### Target elastic constant C44 within crystals of space group I4/mmm: candidate search

From 9 crystals of space group I4/mmm, a crystal with an elastic constant C44 of 115.73 GPa, within 4.00 GPa, is to be found. Candidates are calculated singly with PET-OMAD-S in UPET 0.3.1. Earlier calculations give the following values of volume per atom for the candidates.

| candidate | volume per atom (Å³) |
|---|---|
| SrPd2P2 | 17.15 |
| Cs2Mg5Sn3 | 30.69 |
| HfTa3C4 | 11.20 |
| BaRh2P2 | 19.21 |
| SrFe2P2 | 15.78 |
| Zr2HfC3 | 12.57 |
| La3Te2S | 30.00 |
| Ta4NbC5 | 10.96 |
| VSi2 | 12.51 |

For crystals of space group I4/mmm, earlier calculations indicate that the elastic constant C44 is mostly lower where the volume per atom is larger. Candidates are selected with this in mind.

For BaRh2P2, the first candidate, the elastic constant C44 comes out as 41.57 GPa.

Since the value is too low, HfTa3C4 is calculated next for its smaller volume per atom of 11.20 Å³. The result is 113.16 GPa.

This matches 115.73 GPa within the tolerance, so the search is concluded with this crystal.